Finding the pressure that gives LaLuAl2O6 (P-3m1) a desired lattice parameter c

Suppose we need the lattice parameter c of LaLuAl2O6 (P-3m1) to be 11.243 Å, within 0.008 Å. Calculations with PBEsol in VASP tell us which pressure achieves this. Calculations are available only at the following settings: 0, 5, 10, 15 and 20 GPa.

The search opens with a run at 10 GPa, which gives 11.286 Å. With the result too high, we can rely on a simple physical fact: pressure usually shortens the lattice parameters. The setting that this suggests next is 20 GPa, and it gives 11.211 Å.

A linear estimate from the last two points puts the target near 15.7 GPa, so we run at 15 GPa, the closest setting, and obtain 11.246 Å. The result lies within the tolerance of the target value, so no further runs are needed.

It is useful to see these runs side by side, so the table below repeats each of them in the order in which it was made.

| pressure (GPa) | c (Å) |
|---|---|
| 10 | 11.286 |
| 20 | 11.211 |
| 15 | 11.246 |